The question is which of 8 crystals of space group P-6m2 that contain sulfur comes within 0.1 eV of a band gap of 2.3 eV. Calculations with GLLB-SC in GPAW check one candidate at a time. The crystal structures come from an earlier relaxation with PBE+D3(BJ).

The table gives the known mean atomic mass of each candidate.

| candidate | mean atomic mass (u) |
|---|---|
| In2SeS | 85 |
| W2SeS3 | 90 |
| Ga4SeS3 | 57 |
| Ga2SeS | 63 |
| W2Se3S | 106 |
| Ga4Se3S | 68 |
| Al2SeS | 41 |
| WMoS4 | 68 |

In crystals of space group P-6m2 that contain sulfur, a higher mean atomic mass usually comes with a smaller band gap, according to earlier results. The search relies on this. The first calculation treats W2SeS3 and yields 1.4 eV. The value is too low. Next comes Ga4SeS3, with a lower mean atomic mass of 57 u, and it gives 2.2 eV. That is within the tolerance, so this crystal is the one sought. The search stops here.